The goal is a crystal with a formation energy of -0.4933 eV/atom, within 0.0400 eV/atom, from among 11 crystals of space group P6/mmm. Each candidate is computed separately using WC in GPAW.

The table lists the mean nearest-neighbour distance of each candidate, taken from earlier calculations.

| candidate | mean nearest-neighbour distance (Å) |
|---|---|
| LaH2F | 2.35 |
| CaCu5 | 2.55 |
| ZrCo6Ge6 | 2.43 |
| VB2 | 1.91 |
| TiB2 | 1.95 |
| TaB2 | 2.00 |
| ZrCo6Si6 | 2.36 |
| CaPt5 | 2.74 |
| ScB2 | 2.04 |
| CaPd5 | 2.72 |
| MgB2 | 2.01 |

The choice is guided by earlier results for crystals of space group P6/mmm. In these, a larger mean nearest-neighbour distance mostly accompanies a higher formation energy. TiB2 is calculated first and gives a formation energy of -1.1035 eV/atom. To raise the value, a candidate with a larger mean nearest-neighbour distance is taken: LaH2F, at 2.35 Å. The result is -1.6353 eV/atom. LaH2F does not follow the expected trend, since its result lies further from the target. The mean nearest-neighbour distance is not the only influence. The search is continued. To raise the value, a candidate with a larger mean nearest-neighbour distance is taken: CaPt5, at 2.74 Å. The result is -0.5021 eV/atom. This is the crystal sought. The search ends after three runs.